Calculations with PBEsol in GPAW are carried out at several settings of biaxial strain in the (001) plane in order to determine where the volume per atom of ZnCdSe2 (P-4m2) reaches 25.221 Å³, within 0.020 Å³. Runs can be carried out at 0, +1, +2 and +3 % only.

At 0 %, the starting point, the calculation returns 25.044 Å³. At this stage the result is too low. It is known that stretching a crystal usually gives it more volume. The search therefore moves to +2 %, where the calculated value is 25.365 Å³. The straight line through the two latest results crosses the target at about +1.1 %. Accordingly, the next run is made at +1 %, the closest available setting. It gives 25.212 Å³. As this lies within the tolerance, the search terminates here.

All runs discussed in this section are collected in the following table, ordered as they were made.

| strain (%) | volume per atom (Å³) |
|---|---|
| 0 | 25.044 |
| 2 | 25.365 |
| 1 | 25.212 |